We look for the strain along [0001] under uniaxial stress that gives TiSiC2 (R3m) a maximum zone-centre phonon frequency without LO shift of 750 cm⁻¹, within 2 cm⁻¹, using PBE calculations in Quantum ESPRESSO. You may choose from -2, -1, 0, +1 and +2 %, and no other settings are possible.

A first calculation at 0 % yields 740 cm⁻¹. With the result below the target and only one run done, the direction is unclear. A run at -1 % gives 751 cm⁻¹. This result lies within the tolerance, and the search ends here. For exactly 750 cm⁻¹, interpolation between the runs gives a setting of about -0.91 %.